At which biaxial strain in the (001) plane does the density of Cd4Te2SeS (Pm) reach 5.68 g/cm³, within 0.01 g/cm³? We answer this with PBEsol calculations in VASP 6.6.1. Only the settings -3, -1.5, 0, +1.5 and +3 % are available for runs.

At 0 %, the calculation gives 5.60 g/cm³.

The value so far is too low. Since stretching a crystal usually lowers its density, the next setting is −1.5 %, which gives 5.68 g/cm³. This meets the target of 5.68 g/cm³ within tolerance, and the search ends after two runs in total.